Finding a crystal of the right maximum zone-centre phonon frequency without LO shift among crystals of space group P-43m

Which of the 9 crystals of space group P-43m has a maximum zone-centre phonon frequency without LO shift of 879.50 cm⁻¹, within 20.00 cm⁻¹? We calculate the maximum zone-centre phonon frequency without LO shift of one candidate after another with GFN1-xTB in tblite 0.8.0.

We begin from the mean nearest-neighbour distances obtained in earlier calculations, shown for each candidate in the table that follows.

```
candidate  mean nearest-neighbour distance (Å)
Ga3AlAs4                                 2.453
Si3Ge4Sn                                 2.481
Ge7C                                     2.307
In4SbAs3                                 2.667
InB3N4                                   1.720
CuAg3Cl4                                 2.465
InB3P4                                   2.132
InB3As4                                  2.172
Be4Se3S                                  2.173
```

Within crystals of space group P-43m, those with a larger mean nearest-neighbour distance have in earlier results mostly shown a lower maximum zone-centre phonon frequency without LO shift, so the mean nearest-neighbour distance serves as a guide when choosing among the candidates.

1. Beginning with Be4Se3S, we find a maximum zone-centre phonon frequency without LO shift of 636.52 cm⁻¹.
2. That is too low, so the next candidate should have a smaller mean nearest-neighbour distance: InB3N4, with 1.720 Å, which gives 891.72 cm⁻¹.

We have therefore found the crystal in question and can stop here.